Using Quantum ESPRESSO with WC, we search for the biaxial strain in the (0001) plane at which the volume per atom of B6P (R-3m) equals 8.601 Å³, allowing 0.030 Å³. Runs can be performed at -1.2, 0, +1.2 and +2.4 %, but not at any intermediate setting.

Our first run is at 0 % and gives 8.697 Å³.

The value we have is too high, and stretching a crystal usually gives it more volume. This places the next run at −1.2 %, which returns 8.528 Å³.

No available setting meets the tolerance. The neighbours −1.2 % and 0 % bracket the target of 8.601 Å³, and −1.2 % comes closest at 8.528 Å³. Linear interpolation puts the target near −0.7 %.